For CdCN2 (R-3m), the share of Cd replaced by Hg giving a lattice parameter c of 5.279 Å, within 0.002 Å, is located through r2SCAN calculations in VASP. Runs are possible only at 0, 33.3, 66.7 and 100 %.

Starting at 66.7 % gives 5.302 Å. This is too high, and one run does not show which direction lowers it. A second run at 100 % gives 5.309 Å. Wrong direction. A run at 33.3 %, on the other side, gives 5.291 Å. Right direction, too short a step. At 0 % the result is 5.278 Å. This is close enough to 5.279 Å. The search is complete.

The table below lists all runs described above, in the order in which they were made.

```
share replaced (%),c (Å)
66.7,5.302
100,5.309
33.3,5.291
0,5.278
```